This report tracks a search among 10 crystals of space group R-3m that contain boron for an entropy at 298 K of 13.00 J/(K·mol of atoms) within 0.20 J/(K·mol of atoms), using PET-OMAD-S in UPET, one candidate per run.

Known volume per atom of the candidates, from earlier calculations:

\begin{tabular}{lr}
\hline
candidate & volume per atom (Å³) \\
\hline
TaAl2B6 & 8.74 \\
Ti2VB6 & 8.12 \\
TiTa2B6 & 8.80 \\
Zr2VB6 & 9.34 \\
Ti2AlB6 & 8.40 \\
TiV2B6 & 7.88 \\
YHf2B6 & 10.38 \\
HfV2B6 & 8.42 \\
LuZr2B6 & 10.23 \\
Hf2VB6 & 9.11 \\
\hline
\end{tabular}

The choice is guided by earlier results for crystals of space group R-3m that contain boron: there, a larger volume per atom mostly means a higher entropy at 298 K.

We start with YHf2B6. Its entropy at 298 K comes out as 14.89 J/(K·mol of atoms). The result is above the target, so the next candidate has a smaller volume per atom. Zr2VB6, at 9.34 Å³, gives 12.02 J/(K·mol of atoms). Below target. The next candidate, LuZr2B6, has a larger volume per atom of 10.23 Å³ and gives 14.44 J/(K·mol of atoms). The search has ended without a match. The results so far and the search rule put the wanted volume per atom between 9.34 Å³ and 10.23 Å³, but no untried candidate falls in that range. The closest result came from Zr2VB6, with 12.02 J/(K·mol of atoms).